## Pressure required for a target volume per atom in YRe2SiC (Cmcm)

For YRe2SiC (Cmcm), the pressure giving a volume per atom of 15.64 Å³, within 0.03 Å³, is located through PBE calculations in GPAW. Permitted settings for the runs are 0, 2, 4 and 8 GPa. Intermediate values are not available.

The first run, at 8 GPa, gives 15.11 Å³.

The current value is too low, and pressure lowers the volume per atom. The search therefore moves to 2 GPa. The result there is 15.51 Å³.

A linear estimate from the last two runs puts the target at about 0.0 GPa. The run at 0 GPa, the closest setting, gives 15.65 Å³.

That meets the target within the tolerance. The search stops here after three runs.